## Thickness of a film with (100) faces needed for a target band gap of CdHgS2 (Pna2_1)

Task: set the thickness of a film with (100) faces so that the band gap of CdHgS2 (Pna2_1) is 2.34 eV, within 0.03 eV. Method: TASK. Program: VASP 6.6.1. Before these calculations, the structures had been relaxed with HSE06. The choice of setting is limited to 3.6, 7.2, 10.8 and 14.3 Å.

The search starts at 7.2 Å. The result is 2.10 eV. The value so far is too low. A second run follows at 14.3 Å, to see which way to go. Result: 1.79 eV. The last step went the wrong way. The next run is at 3.6 Å, on the other side. It gives 2.34 eV. This is close enough. The search stops.

All runs described above are given below, in order.

| thickness (Å) | band gap (eV) |
|---|---|
| 7.2 | 2.10 |
| 14.3 | 1.79 |
| 3.6 | 2.34 |